Runs with PBEsol in VASP 6.6.1 were used to locate the biaxial strain in the (001) plane at which the minimum direct gap of CsCaI2Br (Pmmm) equals 3.421 eV to within 0.010 eV. Runs are restricted to the following settings: -2, -1, 0, +1 and +2 %.

The first run, at 0 %, gives 3.554 eV.

The result lies above the target, so a second point is needed to find the direction. At -2 % the value is 3.619 eV.

This step took the value away from the target, so the next setting is +2 %, in the other direction. It gives 3.416 eV.

This is close enough to 3.421 eV, and the search ends after three runs.

The table below lists every run from the steps above in chronological order.

\begin{tabular}{lr}
\hline
strain (\%) & minimum direct gap (eV) \\
\hline
0 & 3.554 \\
-2 & 3.619 \\
2 & 3.416 \\
\hline
\end{tabular}